**Finding the share of Ge replaced by Si that gives Co3NiGe2 (Pm) a chosen lattice parameter b**

At which share of Ge replaced by Si does the lattice parameter b of Co3NiGe2 (Pm) come to 3.69 Å, within 0.01 Å? This is answered with calculations using PBEsol in VASP 6.6.1. At settings other than 0, 25, 50, 75 and 100 %, no runs could be done.

Starting at 100 % gives a value of 3.67 Å. With the first run at the limit of the range and its value too low, only the settings on the far side were left to try. 50 % came next and gave 3.71 Å.

A straight line through the last two runs reaches the target at about 75 %. The nearest available setting is 75 %, which gives 3.69 Å. This meets the target within the tolerance, which ended the search.